The question was at which pressure the shortest interatomic distance of CaF2 (Pnma) would reach 2.222 Å, within 0.004 Å, and we answered it with PBEsol calculations in the unnamed code. Only the settings -1, 0, 0.3, 0.7, 1.5, 3, 5 and 7.5 GPa are admissible for the calculations.

To begin with we ran at 0.7 GPa, and the result was 2.278 Å. At this point the value was too high. We knew that pressure usually brings the atoms closer together, so we moved to 7.5 GPa, which gave 2.222 Å. So we had hit the target within the tolerance and stopped.